We search for the biaxial strain in the (0001) plane at which the Young's modulus of Ge2TeS (R3m) reaches 65.2 GPa within 1.0 GPa, computing each run with rev-vdW-DF2 in Quantum ESPRESSO 7.5. Runs are possible only at -0.5, 0, +0.5 and +1 %, and the search therefore stays within this set.

We start at 0 % and obtain 61.5 GPa. Too low. A single run gives no direction, so we add a run at +0.5 %, which yields 55.1 GPa. A straight line through the last two runs reaches the target at about -0.29 %. The nearest available setting is -0.5 %, and it gives 64.7 GPa. This lies within the tolerance, and the search ends after three runs.